Matching a wanted maximum atomic orbital moment across point defects in crystals that contain silicon

Which of 8 point defects in crystals that contain silicon reaches a maximum atomic orbital moment of 0.018 μB, within 0.001 μB? To answer this, the maximum atomic orbital moment is computed with r2SCAN+SOC in VASP for one candidate at a time. The structures used here were relaxed beforehand with r2SCAN, a separate method from the one used for the properties. The table below lists the maximum atomic spin moment of each candidate, as known from earlier calculations.

```
candidate  crystal structure                      defect  max. spin moment of an atom (μB)
SiO2                   I-42d                      25% Li                             0.624
MgSiN2                Pna2_1   V-doped, cell of 32 atoms                             0.953
Mg2SiO4               Cmc2_1   B-doped, cell of 42 atoms                             0.538
CoSi                   P2_13                      25% Be                             0.633
SiS2                   I-42d  Ni-doped, cell of 24 atoms                             0.964
SiC                 wurtzite   V-doped, cell of 36 atoms                             0.983
WSi2                  I4/mmm  Fe-doped, cell of 27 atoms                             1.932
Fe11Si5                Pm-3m                      20% Sb                             2.830
```

In earlier results for point defects in crystals that contain silicon, crystals whose maximum atomic spin moment is larger mostly have a maximum atomic orbital moment that is larger, which serves as a guide for the selection.

For Ni-doped SiS2, the first crystal calculated, the maximum atomic orbital moment is 0.034 μB. This is too high, so the next candidate should have a smaller maximum atomic spin moment. The choice is B-doped Mg2SiO4, whose maximum atomic spin moment is 0.538 μB, and it gives 0.002 μB. Following a straight line through the previous two results, the target should lie at a maximum atomic spin moment near 0.751 μB. Of the crystals not yet calculated, CoSi with 25% Be (0.633 μB) is closest, giving 0.018 μB. Since the result lies within the tolerance around the target of 0.018 μB, this crystal is the one sought, and the search is complete.